The question here concerns Ba2TaFeO6 (P4/mmm): for what strain along [100] under uniaxial stress is its density equal to 7.319 g/cm³, within 0.007 g/cm³? I address it with PBE, as implemented in VASP. The available data are limited to the settings -2.4, -1.2, 0, +1.2 and +2.4 %.

At 0 %, the starting point, the result is 7.258 g/cm³. The value so far is too low. Since stretching a crystal usually lowers its density, I move to -1.2 %, which gives 7.290 g/cm³. A straight line through the last two runs reaches the target at about -2.3 %. The nearest available setting is -2.4 %, and there I obtain 7.323 g/cm³. With this result inside the tolerance, no further runs are needed. The search took three runs.